Target elastic constant C11: a search among crystals of space group P6/mmm

Goal: find among 14 crystals of space group P6/mmm one with an elastic constant C11 of 182.92 GPa within 10.00 GPa. Candidates are calculated one after another using PET-OMat-S in UPET.

Earlier calculations give the formation energy for every candidate. These values are listed here.

| candidate | formation energy (eV/atom) |
|---|---|
| YPt4B | −0.793 |
| LaNi3Pb2 | −0.019 |
| LaFe3Sn2 | −0.037 |
| SmNi2Si3 | −0.611 |
| LaPd2Ge3 | −0.596 |
| DyLuIr6B4 | −0.687 |
| YZn3C2 | 0.627 |
| WB2 | −0.064 |
| MgCo6Sn6 | −0.042 |
| YMn2Al3 | −0.307 |
| YRu3Pb2 | 0.301 |
| CaLi9Co2 | 0.220 |
| ThRu3Si2 | −0.731 |
| LaCu2 | −0.227 |

For crystals of space group P6/mmm, earlier results link formation energy and elastic constant C11. A higher formation energy mostly means a lower elastic constant C11. The next candidate is chosen on that basis.

LaFe3Sn2 is calculated first. It gives 150.18 GPa. The value is too low, so the search moves to a lower formation energy. WB2 has −0.064 eV/atom, and its result is 520.61 GPa. The value is too high, so the search moves to a higher formation energy. MgCo6Sn6 has −0.042 eV/atom, and its result is 194.49 GPa. Search closed with no hit. Lower bound on formation energy: −0.042 eV/atom. Upper bound: −0.037 eV/atom. Both come from the results so far and the rule behind the search. The untried candidates all lie outside these bounds. Nearest result: MgCo6Sn6, 194.49 GPa.